## The change in volume per atom of gold-doped crystals and the search for a target value

In this section I try to find which of 10 gold-doped crystals has a change in volume per atom of 3.899 % to within 0.100 %, calculating the change in volume per atom of one candidate after another with MACE-MPA-0 in MACE 0.3.16. The following table summarises the distance to the site's neighbours of each candidate as known from earlier calculations.

```
candidate     crystal structure                                                              defect  mean distance to neighbours (Å)
Ta                          bcc                                          Au-doped, cell of 32 atoms                           2.8922
Fe7Co                     Im-3m                                          Au-doped, cell of 32 atoms                           2.5945
MgZn6Te2Se5                 R3m                                          Au-doped, cell of 42 atoms                           2.7088
MgZn2CdO4                    Pm                                          Au-doped, cell of 32 atoms                           2.3900
Hf3N4                     I-43d                                          Au-doped, cell of 28 atoms                           2.4370
NiO                        R-3m  Au-doped, −3% biaxial strain in the (0001) plane, cell of 28 atoms                           2.2505
BeO                    P4_2/mnm                                          Au-doped, cell of 64 atoms                           2.1767
TiPd2MoSi4               P4/mmm                                          Au-doped, cell of 32 atoms                           2.8540
Cd3Hg3Te4Se2                 Cm                                          Au-doped, cell of 24 atoms                           2.7417
Pb7Se2S5                    P-1                                          Au-doped, cell of 28 atoms                           3.0049
```

For gold-doped crystals, earlier results indicate that a larger distance to the site's neighbours usually goes together with a smaller change in volume per atom. This helped in deciding which candidate to try.

The first calculation was done for Au-doped Fe7Co, and the result is 1.768 %. The value is below the target, so the search moves to a candidate with a smaller distance to the site's neighbours. This is Au-doped BeO, whose distance to the site's neighbours is 2.1767 Å, and it gives 3.937 %. Since this result lies within the tolerance, this crystal is the one being looked for, and the search was complete after two runs.